## Pressure as a handle on the Drude plasma energy of Ba (bcc)

Here's the question: at which pressure does the Drude plasma energy of Ba (bcc) reach 4.144 eV, to within 0.060 eV? We answer it with PBEsol calculations in ABINIT 10.8.3. Before guessing, remember that the setting can only be 0, 1.5, 3 and 4.5 GPa, because those are the runs we are able to do.

The first run, at 0 GPa, gives 3.028 eV.

Look at where we started: an end of the range, and the value was already too low. Only one direction is left, so we go to 3 GPa, which gives 3.865 eV.

Put a straight line through the last two results and it crosses the target around 4.0 GPa. The closest setting on offer is 4.5 GPa, which gives 4.160 eV.

Here the result is inside the tolerance, and the search is done after three runs.